The aim is a crystal with an ionisation energy of 6.1 eV, within 0.1 eV, chosen from 9 films with (001) faces that contain nitrogen. Candidates are calculated one by one with PBE0@PBE in GPAW 26.7.0. The geometries used here come from an earlier relaxation with PBEsol, which is a different method. For each candidate the band gap is already available from earlier calculations. I list them here.

```
candidate      crystal structure                     film  band gap (eV)
Li4HN(001)                     –  10 Å, Li at the surface          2.563
Li3AgHN(001)                   –  10 Å, Ag at the surface          2.785
TaNO(001)                   C2/m                   19.2 Å          3.599
CsReN2F2(001)               C2/c                   12.2 Å          3.190
NbNO(001)                 P2_1/c                   10.2 Å          3.610
AlN(001)               rock salt                    6.1 Å          5.029
AlGaInN3(001)               P2_1                    9.8 Å          3.482
Al3In2N5(001)                  –  10 Å, In at the surface          1.883
YN(001)                        –   15 Å, Y at the surface          1.855
```

Earlier results for films with (001) faces that contain nitrogen show that those with a larger band gap mostly have a higher ionisation energy. I use this to guide my choice.

For TaNO(001), the first candidate, I find 7.2 eV. The result is too high. The next candidate should have a smaller band gap, so I take Li3AgHN(001), with 2.785 eV, and obtain 5.9 eV. A linear estimate from the last two runs gives a band gap of about 2.910 eV. The closest candidate still available is CsReN2F2(001), at 3.190 eV, and it comes out at 6.1 eV. That is within the tolerance, so this is the crystal I was looking for.